Worked exercise: searching crystals of two elements for a given Fermi velocity

We look for a crystal with a Fermi velocity of 3.538 ×10⁵ m/s, give or take 0.080 ×10⁵ m/s, among 10 crystals of two elements. The calculations use LDA+SOC in FLEUR and are done for one candidate at a time. Before these calculations, the structures were relaxed with a different method, PBE+D3(BJ).

For each candidate, the mean atomic mass is known in advance. It is listed here.

```
candidate  structure  mean atomic mass (u)
TiS2       CdI2 type                    37
NbS2       CdI2 type                    52
TaSe2      CdI2 type                   113
TiSe2      CdI2 type                    69
VS2        CdI2 type                    38
PtSe2      CdI2 type                   118
TaS2       CdI2 type                    82
PtTe2      CdI2 type                   150
HfTe2      CdI2 type                   145
NbS2            R-3m                    52
```

Among crystals of two elements, a higher mean atomic mass mostly goes with a higher Fermi velocity, according to earlier results. This helps us choose the next candidate.

The first candidate is HfTe2, and its Fermi velocity comes out as 5.114 ×10⁵ m/s. Since the value is too high, we look for a lower mean atomic mass. NbS2 (CdI2 type), at 52 u, gives 4.870 ×10⁵ m/s. Too high. We therefore choose TiS2, whose mean atomic mass is lower (37 u), and find 3.540 ×10⁵ m/s. Since this crystal meets the target, the search is finished after three runs.